Screening crystals of space group R3m for a target mean nearest-neighbour distance

In this example we search 8 crystals of space group R3m for one with a mean nearest-neighbour distance of 2.47 Å, within 0.03 Å. Each candidate's mean nearest-neighbour distance is calculated in turn with PBE+D3(BJ) in VASP. For every candidate we already know the mean atomic mass, as shown in the following table.

| candidate | mean atomic mass (u) |
|---|---|
| LiYNCl | 36 |
| InCuNCl | 57 |
| TaPC2 | 59 |
| InBAsN | 54 |
| PtWS4 | 85 |
| CdSnS2 | 74 |
| InBiTeSe2 | 122 |
| MgSnAs2 | 73 |

A helpful pattern from earlier results on crystals of space group R3m is that a higher mean atomic mass usually comes with a larger mean nearest-neighbour distance. We follow it when choosing. The search starts with TaPC2, for which we obtain 1.86 Å. We are below the target, so we go to InBiTeSe2, whose mean atomic mass is higher at 122 u. This gives 2.85 Å. The result is above the target, so the next candidate should have a lower mean atomic mass. We choose PtWS4, with 85 u, and get 2.42 Å. It is worth pausing to see why we stop here. The guiding rule, together with what we have calculated, tells us that mean atomic mass ought to lie between 85 u and 122 u. When we check the remaining candidates, none of them does. The best result we obtained was for PtWS4, at 2.42 Å, after three runs in all.